Problem: which of 15 films that contain silicon has a work function of 4.266 eV within 0.050 eV? The work function is calculated one candidate at a time with LDA in GPAW.

Known mean nearest-neighbour distance of the candidates (earlier calculations):

| candidate | crystal structure | film | mean nearest-neighbour distance (Å) |
|---|---|---|---|
| LiZrSiP(100) | P4/nmm | 7.1 Å | 2.427 |
| TiSi(010) | Pnma | 3.6 Å | 2.454 |
| TaW3Si3Ge2(100) | – | 12 Å, Ta at the surface | 2.530 |
| TiVSi4(001) | P2/c | 11.5 Å | 2.432 |
| ZrTiSi3Ge(100) | C2 | 4.3 Å | 2.480 |
| Pt2SiGe(100) | Pmn2_1 | 5.4 Å | 2.392 |
| TiMoSi4(110) | F222 | 6.0 Å | 2.429 |
| TiWSi4(110) | F222 | 6.0 Å | 2.431 |
| CoNiSiGe(110) | P4mm | 8.9 Å | 2.298 |
| TiSiGe(010) | C2/c | 8.3 Å | 2.518 |
| MnFe2Si(110) | Heusler | 5.8 Å | 2.323 |
| HfTaSi4(100) | Pmma | 5.4 Å | 2.492 |
| CaHfSi2(010) | Amm2 | 8.0 Å | 2.592 |
| MoSi2(001) | I4/mmm | 3.9 Å | 2.463 |
| HfSi(100) | Pnma | 10.2 Å | 2.523 |

Among films that contain silicon, a larger mean nearest-neighbour distance has in earlier results mostly gone with a smaller work function. The choice of candidates follows this rule. HfSi(100) is calculated first. Its work function is 3.092 eV. The value is below the target, which calls for a smaller mean nearest-neighbour distance. MnFe2Si(110), at 2.323 Å, gives 5.124 eV. A linear estimate gives about 2.407 Å for the mean nearest-neighbour distance required. Among the candidates not yet calculated, Pt2SiGe(100) is closest at 2.392 Å. Its result is 5.013 eV. Since the value lies above the target, ZrTiSi3Ge(100) is chosen for its larger mean nearest-neighbour distance of 2.480 Å. It yields 4.240 eV. With this result the crystal matches the target of 4.266 eV within the tolerance, and the search stops.